Objective: a volume per atom of 12.237 Å³ ± 0.004 Å³ for LiLaV2O7 (I-4m2), reached by adjusting the strain along [110] under uniaxial stress. Method: PET-OMat-S, run in UPET 0.3.1. Runs can only be made at the following settings: 0, +1, +2 and +3 %.

Run 1 at +3 %: 12.321 Å³. The result so far is too high, and stretching a crystal usually gives it more volume. On that basis the search continues with +1 %, which returns 12.263 Å³. By a linear estimate the target lies at about +0.1 %. The nearest setting, 0 %, is run next and gives 12.237 Å³. This is within tolerance of the target, and the search ends.